## Screening of crystals that contain tin for a target Grüneisen parameter

This search looked for a crystal among 10 crystals that contain tin with a Grüneisen parameter of 1.80, within 0.05. The Grüneisen parameter was computed one candidate at a time, with PET-OMAD-S in UPET.

From earlier calculations, the formation energy of every candidate was already known. These values are listed below.

| candidate | structure | formation energy (eV/atom) |
|---|---|---|
| MgCuSn | half-Heusler | -0.199 |
| HfSnSe | P4/nmm | -0.765 |
| SnC | wurtzite | 0.752 |
| SiSn | P-6m2 | 0.128 |
| ScCuSn | half-Heusler | -0.609 |
| Mg2SnS3 | P-3m1 | -1.107 |
| Ca3Ga3GeSn2H3 | R3 | -0.446 |
| MgAgSn | half-Heusler | -0.196 |
| Na2AuSn | F-43m | -0.265 |
| ZnSnAs2 | I-42d | -0.148 |

The choice was guided by earlier results for crystals that contain tin, in which a higher formation energy was mostly found together with a smaller Grüneisen parameter.

First, SnC was calculated, giving a Grüneisen parameter of 0.79. Because the result was too low, the search turned to a lower formation energy. ZnSnAs2, with a formation energy of -0.148 eV/atom, gave 0.69. The result for ZnSnAs2 did not follow the rule of thumb and moved away from the target. Other factors besides the formation energy must have played a part, and the search went on. Since the result was below the target, I moved to a lower formation energy and took Mg2SnS3 (-1.107 eV/atom). This gave 1.81. This matched the target of 1.80, and the search was stopped.